## Tuning the shortest interatomic distance of InSb (zinc blende) by pressure

To find the pressure at which InSb (zinc blende) had a shortest interatomic distance of 2.392 Å, within 0.020 Å, a series of PBE calculations was run in the unnamed code. Only the settings -2, -1, 0, 0.3, 0.7, 1.5, 3, 5, 7.5, 10, 15, 50, 75 and 100 GPa were available for the runs.

Starting at 0 GPa, the first result was 2.873 Å.

The result up to this point had been too high. As pressure usually brings the atoms closer together, 0.3 GPa lay on the side that should correct this, and it gave 2.866 Å.

A linear estimate from the last two runs put the target at about 20.61 GPa, so the next run was made at the nearest available setting, 15 GPa. It gave 2.659 Å.

Drawing a straight line through the last two results placed the target near 33.96 GPa. The closest setting available was 50 GPa, and it gave 2.467 Å.

A straight line through the last two runs reached the target at about 63.67 GPa. The nearest available setting was 75 GPa, which gave 2.391 Å.

That value was close enough to 2.392 Å, and no further runs were made. In total the search took five runs.